I looked among 12 crystals that contain zirconium for a formation energy of -0.813 eV/atom, within 0.040 eV/atom. The formation energy was calculated for one candidate after another, with PET-OMat-S in UPET 0.3.1. For each candidate, the mean nearest-neighbour distance is already known from earlier calculations. I collect these values in the following table.

| candidate | structure | mean nearest-neighbour distance (Å) |
|---|---|---|
| ZrTiS4 | P4/nbm | 2.39 |
| ZrNiGe2 | Immm | 2.47 |
| Zr4Sb5P3 | Pm | 2.81 |
| Zr3CN2 | P2_1/m | 2.30 |
| Zr2VPd3Si3 | Amm2 | 2.53 |
| ZrNb2Ga9 | C2/m | 2.71 |
| ZrTaCo4Si4 | Cmmm | 2.35 |
| ZrZnCu2Se4 | Ama2 | 2.44 |
| ZrNb2Mo2N5 | Imm2 | 2.16 |
| Zr3TiRe8 | P3m1 | 2.75 |
| ZrNbNi2Si4 | Pmmm | 2.63 |
| ZrMo3N4 | Cmmm | 2.17 |

Among crystals that contain zirconium, earlier results show that those with a larger mean nearest-neighbour distance mostly have a higher formation energy. I used this to guide the choice.

The first candidate is Zr3CN2, and its formation energy comes out as -1.559 eV/atom.

The result lies below the target, so the next candidate was ZrNb2Ga9, with a larger mean nearest-neighbour distance of 2.71 Å. Its result is -0.341 eV/atom.

A straight line through the last two results puts the target at a mean nearest-neighbour distance of about 2.55 Å. Of the remaining candidates, Zr2VPd3Si3 comes nearest, at 2.53 Å. It gives -0.798 eV/atom.

This crystal meets the target of -0.813 eV/atom, and I ended the search here.